Which of 13 films with (11-20) faces has an electron affinity of 2.932 eV within 0.080 eV? Candidates calculated in turn with PBE using SIESTA. Geometry from a prior relaxation with PBEsol.

Candidates with their band gap, as calculated before:

\begin{tabular}{lrrr}
\hline
candidate & crystal structure & film & band gap (eV) \\
\hline
GeTe(11-20) & R3m & 10.4 Å & 0.6 \\
Ga2SbP(11-20) & P3m1 & 8.1 Å & 1.1 \\
Pb5Te4Se(11-20) & R-3m & 9.0 Å & 0.9 \\
ScGaN2(11-20) & P3m1 & 8.4 Å & 1.9 \\
SiGeSn(11-20) & P3m1 & 4.2 Å, H-capped & 2.0 \\
AlInO3(11-20) & R3c & 5.2 Å & 1.7 \\
La3YO6(11-20) & P3m1 & 5.8 Å & 3.0 \\
MgGaInO4(11-20) & R3m & 8.4 Å & 1.8 \\
GaIn4Sb3As2(11-20) & R3m & 8.9 Å & 0.9 \\
Al4GaSb4P(11-20) & R3m & 4.3 Å & 1.5 \\
Si2Sn(11-20) & P3m1 & 6.2 Å, H-capped & 1.5 \\
Al4C3(11-20) & R-3m & 8.3 Å & 1.0 \\
BiSb(11-20) & R3m & 13.3 Å & 0.2 \\
\hline
\end{tabular}

Among films with (11-20) faces, those with a larger band gap have mostly had a smaller electron affinity in earlier results, so the search uses band gap as a guide.

1. First candidate: Al4C3(11-20). Electron affinity: 3.696 eV.
2. Above target. The next candidate, Al4GaSb4P(11-20), has a larger band gap of 1.5 eV and returns 3.479 eV.
3. From the last two results, linearly, target at band gap ≈ 2.8 eV. La3YO6(11-20) comes closest with 3.0 eV and gives 0.480 eV.
4. A line through the last two points gives band gap near 1.8 eV. MgGaInO4(11-20), at 1.8 eV, is nearest. Result 4.000 eV.
5. Estimate by straight line: band gap ≈ 2.2 eV. Next SiGeSn(11-20) (2.0 eV): 2.930 eV.

That meets the target of 2.932 eV, so this crystal is the one looked for. Stopped after five runs.